The aim is to find the share of As replaced by P at which AlGaIn4As6 (Cm) has a Debye temperature of 267.82 K, within 3.00 K. Method: PET-OMAD-S in UPET 0.3.1. The available settings are 0, 16.7, 66.7, 83.3 and 100 %, and no others can be run.

The search starts at 66.7 %, with a result of 297.74 K. Too high. One point gives no direction, so the next run is at 83.3 %, with 309.91 K. The last two results, joined by a straight line, hit the target at about 26 %. A run at 16.7 %, the nearest setting, gives 266.36 K. That result is close enough to 267.82 K. The search stops after three runs.